Which pressure gives W3MoSi8 (C2/m) a density of 9.009 g/cm³, within 0.020 g/cm³? Each run is a PBE calculation in SIESTA 5.4.2. Only the settings 0, 2.5, 5 and 10 GPa are open for runs.

Run 1 at 0 GPa yields 8.793 g/cm³. So far the result is too low. Because pressure raises the density, the search moves to 5 GPa. The result there is 8.997 g/cm³. This is within the tolerance, so the search ends.